### ScN (rock salt): volume per atom against pressure

Task: find the pressure at which the volume per atom of ScN (rock salt) reaches 10.91 Å³, within 0.05 Å³. Calculations with rSCAN in VASP. Runs are available only at 0, 5, 10, 15 and 20 GPa.

Initial setting 0 GPa, result 11.42 Å³. 5 GPa was chosen next because pressure lowers the volume per atom and the value so far is too high. It gives 11.15 Å³. A line through the last two results gives about 9.4 GPa. Nearest setting is 10 GPa, result 10.92 Å³. This is within the tolerance around the target of 10.91 Å³, so the search ends here after three runs.